PET-MAD-S 1.6 calculations in UPET 0.3.1 are used to find the pressure that gives Ta2WC3 (C2/m) a lattice parameter b of 3.0928 Å. A result within 0.0020 Å counts as a match. Only 0, 5, 10 and 15 GPa can be used as settings.

The first run, at 0 GPa, gives 3.1227 Å. The last result was too high. The choice of the next setting follows from the fact that pressure usually shortens the lattice parameters. That setting is 5 GPa. It yields 3.1064 Å. A straight line through the last two runs reaches the target at about 9.2 GPa. The nearest available setting is 10 GPa. It gives 3.0918 Å. That is within the allowed distance from 3.0928 Å. The search is complete.